This part concerns HfTi3O8 (Cm). Using PET-OMat-S+D3(BJ) calculations in UPET 0.3.1, I search for the biaxial strain in the (100) plane at which its volume per atom is 12.303 Å³, give or take 0.010 Å³. I can only run calculations at the following settings: -2, -1, 0, +1 and +2 %.

My first calculation was at 0 %. The result is 12.136 Å³. The value so far was too low. Since stretching a crystal usually gives it more volume, I moved to +2 %, on the side this points to, and obtained 12.307 Å³. This meets the target within the tolerance, so I concluded the search after two runs.